In this example, runs with PBEsol in VASP are made at different settings of biaxial strain in the (0001) plane until the volume per atom of Ta2VWN4 (P3m1) lies within 0.03 Å³ of 9.77 Å³. Runs can be carried out at -3.6, -2.4, -1.2 and 0 %, and at no other setting.

We begin at 0 %, which yields 9.93 Å³. So far the value is too high. It is known that stretching a crystal usually gives it more volume. The search therefore moves to -2.4 %, with the result 9.56 Å³. A straight line through the last two runs reaches the target at about -1.0 %. The nearest available setting is -1.2 %, which gives 9.75 Å³. The target is reached within the tolerance after three runs, and the search ends here.